PBEsol calculations in the unnamed code locate the strain along [111] under uniaxial stress that gives Ba2ZrPbO6 (Fm-3m) a maximum zone-centre phonon frequency without LO shift of 751.4 cm⁻¹, within 0.5 cm⁻¹. The setup permits calculations at -1, -0.5, 0, +0.5 and +1 % and at no other settings.

Starting at 0 %, the result is 746.6 cm⁻¹.

That lies below the target. One run cannot show which way to move, so the next run goes to -1 % and gives 751.6 cm⁻¹.

That meets the target of 751.4 cm⁻¹ within the tolerance, and the search stops.